A survey of films with (10-11) faces for a prescribed surface energy

To find a crystal with a surface energy of 0.98 J/m², within 0.09 J/m², among 9 films with (10-11) faces, the candidates are calculated successively with PBE in VASP 6.6.1. The mean nearest-neighbour distance of each candidate is known from earlier calculations and is listed below.

| candidate | crystal structure | film | mean nearest-neighbour distance (Å) |
|---|---|---|---|
| Sb(10-11) | R-3m | 10.8 Å | 2.968 |
| LiNbO3(10-11) | R-3 | 17.3 Å | 1.916 |
| IrRu(10-11) | R-3m | 4.7 Å | 2.589 |
| AlCu(10-11) | R-3m | 9.6 Å | 2.489 |
| CaZn2As2(10-11) | P-3m1 | 12.9 Å | 2.593 |
| B6P(10-11) | R-3m | 9.5 Å | 1.756 |
| LaGa2(10-11) | P6/mmm | 5.7 Å | 2.793 |
| AlAg(10-11) | R-3m | 10.2 Å | 2.710 |
| Sn4P3(10-11) | R-3m | 6.9 Å | 2.669 |

Among films with (10-11) faces, a larger mean nearest-neighbour distance has in earlier results mostly gone together with a lower surface energy. The search draws on this tendency. For AlAg(10-11), the first candidate, the calculation yields 0.79 J/m². Since the value falls short of the target, the next candidate should have a smaller mean nearest-neighbour distance. The choice falls on Sn4P3(10-11) (2.669 Å), which gives 0.49 J/m². The outcome for Sn4P3(10-11) runs against the guiding tendency and takes the value further from the target. The mean nearest-neighbour distance is therefore an imperfect guide, and the search goes on. Being too low, this value points to a crystal with a smaller mean nearest-neighbour distance. AlCu(10-11), with 2.489 Å, is calculated next and gives 0.93 J/m². Accordingly, this is the crystal that was looked for, and no further candidates need be examined.